## Setting the mean nearest-neighbour distance of Al4SbAs3 (P-43m) through the biaxial strain in the (001) plane

Take Al4SbAs3 (P-43m). We change its biaxial strain in the (001) plane until the mean nearest-neighbour distance is 2.508 Å, within 0.001 Å. The calculations are PBEsol, done in the unnamed plane-wave code. Nothing between the listed points is computed. The available settings are -0.75, 0, +0.75 and +1.5 %.

Start with +0.75 %. The value comes out at 2.502 Å. The value came out too low. What we know is that stretching a crystal usually moves its atoms apart. So +1.5 % is the sensible next step. It gives 2.508 Å. That result falls inside the tolerance. The search ends here, with two runs in total.